Si3N4 (P6_3/m): reaching a target gap between filled and empty levels by varying the share of N replaced by C

For Si3N4 (P6_3/m), the task is to find the share of N replaced by C at which the gap between filled and empty levels comes to 1.10 eV, give or take 0.20 eV. The runs were done with r2SCAN in VASP. The crystal structures themselves had been relaxed beforehand with a different method, PBEsol. Keep in mind that we can only run the calculations at 0, 3.12, 6.25 and 12.5 %, so the answer has to be one of those settings.

At 3.12 %, the starting point, the result is 1.80 eV. Too high so far. To see which way the value moves, a second run was made at 12.5 %, with the result 0.00 eV. A linear estimate from the last two runs suggests 6.8 %. I ran the nearest available setting, 6.25 %, and got 1.18 eV. Since this is within the tolerance, the search is finished, with three runs in total.